We look for a crystal with a density of 4.0 g/cm³, give or take 0.5 g/cm³, among 12 crystals of two elements. The calculations use PBE in the unnamed code and are done for one candidate at a time. We already know the mean atomic mass of all candidates:

<table>
<tr><th>candidate</th><th>mean atomic mass (u)</th></tr>
<tr><td>Ir3O2 (P-3m1)</td><td>121.73</td></tr>
<tr><td>Si3Sb (Cu3Au type)</td><td>51.50</td></tr>
<tr><td>Os2Si (I4_1/amd)</td><td>136.18</td></tr>
<tr><td>Zn2Bi (P6/mmm)</td><td>113.25</td></tr>
<tr><td>BeCd (CsCl type)</td><td>60.71</td></tr>
<tr><td>Pt2Se (Pnnm)</td><td>156.38</td></tr>
<tr><td>CsH4 (P6/mmm)</td><td>27.39</td></tr>
<tr><td>TaH4 (C2/m)</td><td>37.00</td></tr>
<tr><td>SiSe3 (P6/mmm)</td><td>66.25</td></tr>
<tr><td>ZnSe4 (C2)</td><td>76.25</td></tr>
<tr><td>Ge2S3 (R-3c)</td><td>48.29</td></tr>
<tr><td>Cs2In (R-3m)</td><td>126.88</td></tr>
</table>

We can be guided by a trend seen before in crystals of two elements: those with a higher mean atomic mass mostly have a higher density.

For the first candidate, BeCd, we obtain a density of 6.7 g/cm³. We are above the target, so we move to TaH4, with a lower mean atomic mass of 37.00 u. Its result is 4.7 g/cm³. From a straight line through the last two results we estimate a mean atomic mass of 28.70 u. The nearest candidate left is CsH4, with 27.39 u, giving 4.1 g/cm³. We have found the crystal we were looking for, which ends the search.